### Selecting among crystals of four elements by band gap

The search covers 9 crystals of four elements and stops at one whose band gap is 1.613 eV, within 0.060 eV. Calculations use PBEsol+D3(BJ) in GPAW 26.7.0, one candidate per run. A prior relaxation with r2SCAN provided the crystal structures for these calculations.

For all candidates, the mean atomic mass is known beforehand:

| candidate | structure | mean atomic mass (u) |
|---|---|---|
| Mg2AlGaAu4 | P-3m1 | 117 |
| InAu3BiSb | Cmmm | 173 |
| BeCd5Se3S3 | P3m1 | 75 |
| ZnGa4CdSe8 | C2 | 78 |
| Al2In6AsP7 | P3m1 | 65 |
| SiGe2SnO8 | Imm2 | 35 |
| MgHg2Te2S | P3m1 | 119 |
| Cd5HgSeS5 | P31m | 83 |
| Al8Sb3As3P2 | P3m1 | 54 |

In crystals of four elements, the band gap is mostly smaller when the mean atomic mass is higher, as earlier results show. The search uses this trend to pick candidates. The first run, for InAu3BiSb, yields a band gap of 0.000 eV. With the value too low, Al2In6AsP7 follows, with a lower mean atomic mass of 65 u. It yields 0.882 eV. The result is too low, so the next candidate has a lower mean atomic mass: SiGe2SnO8, with 35 u. It gives 1.621 eV. This crystal meets the target of 1.613 eV, found after three runs.